## Effect of pressure on the mean nearest-neighbour distance of MgSnS2 (P4/nmm), with a target value in view

Using r2SCAN+rVV10 in the unnamed code, I look for the pressure at which MgSnS2 (P4/nmm) reaches a mean nearest-neighbour distance of 2.5672 Å, within 0.0010 Å. I can run calculations only at the following settings: 0, 2, 4 and 6 GPa.

At 0 GPa, the result is 2.5820 Å. So far the result is too high. Because pressure usually brings the atoms closer together, the next run used 4 GPa. It gives 2.5587 Å. A linear estimate from the two latest runs gives about 2.5 GPa. The closest setting I can use is 2 GPa. It gives 2.5666 Å. That is within the tolerance, so the search ends here.